# Finding a target maximum zone-centre phonon frequency without LO shift among crystals of space group R-3m

Which of 12 crystals of space group R-3m has a maximum zone-centre phonon frequency without LO shift of 156 cm⁻¹, within 10 cm⁻¹? We calculate the maximum zone-centre phonon frequency without LO shift for one candidate at a time, with PBEsol in VASP.

We already have the mean nearest-neighbour distance for all candidates from earlier calculations. They are listed below.

| candidate | mean nearest-neighbour distance (Å) |
|---|---|
| KPt2S3 | 2.49 |
| ZnSnSe2 | 2.75 |
| AgAuCl2 | 2.72 |
| AgAu3O2 | 2.07 |
| InOF | 2.21 |
| Sc2AsSe | 2.69 |
| Sc2AsO | 2.40 |
| ScAuTe2 | 2.64 |
| LiCoSe2 | 2.46 |
| Sc2AsS | 2.64 |
| PbBi | 3.20 |
| Cu2Se | 2.31 |

The mean nearest-neighbour distance helps us here. In earlier results for crystals of space group R-3m, crystals with a larger mean nearest-neighbour distance mostly had a lower maximum zone-centre phonon frequency without LO shift.

The search begins with ScAuTe2, which gives 251 cm⁻¹. The value is above the target. Next comes ZnSnSe2, whose mean nearest-neighbour distance is larger at 2.75 Å. The result is 156 cm⁻¹. With this crystal the search is complete.